Question: at which pressure does the mean nearest-neighbour distance of ScAl2BiO6 (I-42m) reach 1.932 Å, within 0.001 Å? Calculations with LDA in VASP answer it. Only the settings 0, 2, 4 and 8 GPa are available for runs.

Starting at 4 GPa, the result is 1.941 Å. So far the value is too high, and pressure usually brings the atoms closer together. Hence the next run uses 8 GPa. Result: 1.932 Å. The result is close enough to 1.932 Å, and the search is complete after two runs.